Among 13 crystals of four elements, which has a band gap of 0.83 eV, within 0.10 eV? To find out, we calculated the band gap of one candidate at a time with revTPSS in VASP. The crystal structures used here had been relaxed beforehand with PBEsol.

The following table gives the known mean atomic mass of each candidate.

\begin{tabular}{lrr}
\hline
candidate & structure & mean atomic mass (u) \\
\hline
NiAg4PdSn2 & Pm & 104.3 \\
BaTi2PbO6 & Pmm2 & 53.6 \\
LaTi2BiO6 & R32 & 54.0 \\
NbAlPb2O6 & P4/mmm & 63.0 \\
SrHf2SnO6 & Pmm2 & 65.9 \\
HfNbSn2O6 & P4/mmm & 60.5 \\
Ca8Bi4SO & Cmmm & 86.0 \\
MnCdCoSi & P4mm & 63.6 \\
AlIn2Sb2As & P3m1 & 95.8 \\
CrWMo2O12 & P1 & 38.7 \\
HfRuPb2O6 & I4/m & 79.0 \\
WMoTeO9 & P2/m & 45.9 \\
CaMgC2O6 & R-3 & 18.4 \\
\hline
\end{tabular}

In earlier results for crystals of four elements, the mean atomic mass and the band gap mostly move in opposite directions, so that a higher mean atomic mass goes with a smaller band gap. We use this to pick candidates. The first candidate is CrWMo2O12, whose band gap comes out as 1.28 eV. The value lies above the target. A crystal with a higher mean atomic mass is therefore next: BaTi2PbO6, whose mean atomic mass is 53.6 u. It gives 2.05 eV. The rule of thumb fails for BaTi2PbO6, whose result lies further from the target. The mean atomic mass alone does not determine the outcome, so we proceed with further candidates. Since the result is too high, we moved to a higher mean atomic mass and calculated SrHf2SnO6 (65.9 u), obtaining 2.83 eV. Here the rule of thumb does not hold: SrHf2SnO6 moves the result away from the target. Other factors besides the mean atomic mass evidently matter, and the search continues. Since the result is too high, we moved to a higher mean atomic mass and calculated AlIn2Sb2As (95.8 u), obtaining 0.00 eV. The linear estimate based on the last two results is a mean atomic mass of about 87.0 u. We therefore calculated Ca8Bi4SO, whose mean atomic mass of 86.0 u is the closest among those left, and obtained 0.85 eV. This crystal therefore meets the requirement, and no further candidates need to be calculated.